## Finding a crystal with the right minimum direct gap among crystals that contain tin

The task is to pick, from 14 crystals that contain tin, the one whose minimum direct gap is 0.9 eV within 0.2 eV. We work through the candidates one by one, using G0W0@PBE in VASP. The structures used here were relaxed beforehand with PBEsol, another method. Before starting, it helps to list what we already know: the mean atomic mass of every candidate.

```
candidate,mean atomic mass (u)
SnPbTeSe (R3m),133
TiNiSn (half-Heusler),75
Tl2SnPbI6 (P4/mmm),150
Tl4SnS4 (P-43m),118
Hf3SnO8 (P-4m2),65
Cs2SnCl6 (Fm-3m),66
ZrSnO4 (I-4m2),46
BaTi2SnO6 (Amm2),45
ZrSnPb2Se6 (Cm),110
MgSnN2 (I-42d),43
MgSnO3 (cubic perovskite),38
Hf2NiPtSn2 (R3m),141
HfSnSe2S2 (C2),87
K2SnAs2S6 (P-3),49
```

A useful pattern from earlier results: among crystals that contain tin, a higher mean atomic mass mostly comes with a smaller minimum direct gap. We will use this as a guide.

1. First up is Hf3SnO8, for which we obtain 4.1 eV.
2. To bring the value down toward the target, we try Tl2SnPbI6, with a higher mean atomic mass of 150 u. The result is 0.8 eV.

This crystal matches the target closely enough, and the search is complete.